### Screening crystals that contain niobium for a target maximum zone-centre phonon frequency without LO shift

The question is which of 11 crystals that contain niobium reaches a maximum zone-centre phonon frequency without LO shift of 811.4 cm⁻¹, within 20.0 cm⁻¹. Candidates are calculated one after another using LDA in SIESTA. For guidance, the known mean atomic mass of all candidates:

```
candidate         structure  mean atomic mass (u)
YNbO4                  Cmmm                    41
NbVN2                 P-3m1                    43
ZrNbN2                P-6m2                    53
TiNbRu2             Heusler                    86
NbCu              CsCl type                    78
BaNbO3     cubic perovskite                    56
Nb3RuO8                Immm                    42
NbW                    Cmmm                   138
LiNbO2             P6_3/mmc                    33
NbTe2             CdI2 type                   116
NbAgRu2             Heusler                   101
```

Among crystals that contain niobium, a higher mean atomic mass has mostly gone with a lower maximum zone-centre phonon frequency without LO shift in earlier results, so that guides which candidate to try.

NbTe2 is calculated first and gives 259.8 cm⁻¹. That is below the target, so the next candidate should have a lower mean atomic mass: YNbO4, whose mean atomic mass is 41 u. It gives 807.1 cm⁻¹. That matches the target of 811.4 cm⁻¹ within the tolerance. Search done after two runs.